The task is to find, among 10 crystals of two elements, one with a Debye temperature of 564 K, within 10 K. Candidates are calculated one by one with WC in SIESTA. We start from earlier calculations of the volume per atom. The table gives it for every candidate.

<table>
<tr><th>candidate</th><th>volume per atom (Å³)</th></tr>
<tr><td>SiGe (zinc blende)</td><td>21.8</td></tr>
<tr><td>Ag3Au (Cu3Au type)</td><td>16.8</td></tr>
<tr><td>ZrO2 (P4_2/nmc)</td><td>11.1</td></tr>
<tr><td>MgTe (NiAs type)</td><td>26.5</td></tr>
<tr><td>HfC (rock salt)</td><td>12.3</td></tr>
<tr><td>FeAu3 (Cu3Au type)</td><td>16.2</td></tr>
<tr><td>BaIn3 (Cu3Au type)</td><td>30.2</td></tr>
<tr><td>Cd2Rh (P4/mmm)</td><td>20.5</td></tr>
<tr><td>BaS2 (C2/c)</td><td>28.6</td></tr>
<tr><td>NiO (P4_2/mmc)</td><td>9.6</td></tr>
</table>

The choice is guided by earlier results. For crystals of two elements, a larger volume per atom mostly means a lower Debye temperature. The first candidate is HfC. Its Debye temperature comes out at 550 K. Too low. Next comes ZrO2, whose volume per atom is smaller at 11.1 Å³. Its result is 557 K. This crystal meets the target. No further candidates are needed.